We search 9 point defects in crystals that contain selenium for a change in volume per atom of 0.8 %, within 0.1 %, calculating one candidate after another with r2SCAN+rVV10 in VASP.

Earlier calculations give the distance to the site's neighbours of each candidate. The table below lists them.

```
candidate   crystal structure                      defect  mean distance to neighbours (Å)
NbW3Se8                 P-6m2   I-doped, cell of 36 atoms                            2.808
TiMoTe2Se2               P3m1                     12.5% I                            2.757
TaSnSe4                 P-3m1  In-doped, cell of 24 atoms                            2.737
PtSe2               CdI2 type  Re-doped, cell of 27 atoms                            2.543
Ge4Se3S                    Pm                    16.7% Bi                            2.872
WMoTe2Se2                  Pm                       25% I                            2.866
NbMoSe3S                 P3m1  In-doped, cell of 36 atoms                            2.753
W4Te3Se2S3                 Pm                      25% Sb                            2.833
WMoSe2S2                 P3m1  Ta-doped, cell of 24 atoms                            2.498
```

In earlier results for point defects in crystals that contain selenium, the change in volume per atom was mostly larger where the distance to the site's neighbours was larger. This tells us which candidate to try next.

Starting with TiMoTe2Se2 with 12.5% I, we get -0.4 %. Since that is too low, we choose W4Te3Se2S3 with 25% Sb, with a larger distance to the site's neighbours of 2.833 Å, and obtain 2.7 %. The linear estimate from the last two results is a distance to the site's neighbours of about 2.786 Å. Of those left, I-doped NbW3Se8 is nearest at 2.808 Å: 0.8 %. That is close enough to 0.8 %. This crystal is the answer, and the search took three runs.